# Search among crystals of space group Cm for a given formation energy

The question is which of 11 crystals of space group Cm has a formation energy of −0.25 eV/atom, within 0.06 eV/atom. The formation energy is calculated for one candidate at a time with PBEsol in CP2K.

The following table lists the previously calculated volume per atom of each candidate.

```
candidate,volume per atom (Å³)
TiCrCN,9.023
BiSbTe2S,30.762
Ti2TaNbAl8,15.890
Nb2MoSi4Ge2,14.845
Ge5Sn3,28.236
TaNbAs2,17.561
Pt2Sn2SeS7,22.749
Ti2Pt2SeS7,19.073
Ge3Sn2Te3Se2,27.764
Y3Sc2GaN6,12.709
ZrHfCN,12.121
```

The choice was guided by a trend seen in earlier results for crystals of space group Cm: a larger volume per atom mostly comes with a higher formation energy.

1. The search begins with TaNbAs2. Its formation energy comes out as −0.35 eV/atom.
2. The value is too low. A candidate with a larger volume per atom, Pt2Sn2SeS7 at 22.749 Å³, was calculated next and yields −0.44 eV/atom.
3. For Pt2Sn2SeS7, the result went the wrong way despite its volume per atom. Other factors besides volume per atom clearly play a part, so further candidates are calculated. As the result is below the target, Ge3Sn2Te3Se2 was chosen next for its larger volume per atom (27.764 Å³). This gives −0.27 eV/atom.

The result lies within tolerance, so this is the crystal being searched for.